### A search among crystals of space group R3m for a wanted shear modulus

We seek, among 10 crystals of space group R3m, a crystal with a shear modulus of 31.13 GPa. A deviation of 1.00 GPa is accepted. Each candidate is calculated separately with MACE-MPA-0, using MACE. We begin with known results. Earlier calculations provide the volume per atom of each candidate, as listed below.

```
candidate    volume per atom (Å³)
Ga2B2Sb3P                   21.46
ZrHfSn2O6                   15.19
MgSnSeC                     22.02
Ga2In3As2P3                 25.55
Ta2Si3C5                    12.10
Ni2MoSi3                    13.89
Sn4SeS7                     24.33
MgPbTeSe                    28.26
MgCdO2                      14.52
Sn4Se7S                     27.44
```

Among crystals of space group R3m, a larger volume per atom mostly goes with a lower shear modulus. We use this to guide the search. We begin with Ni2MoSi3. The result is 48.42 GPa. Too high. We move to a larger volume per atom and select Ga2B2Sb3P, with 21.46 Å³. There the value is 30.36 GPa. The search is complete after two runs. This is the crystal sought.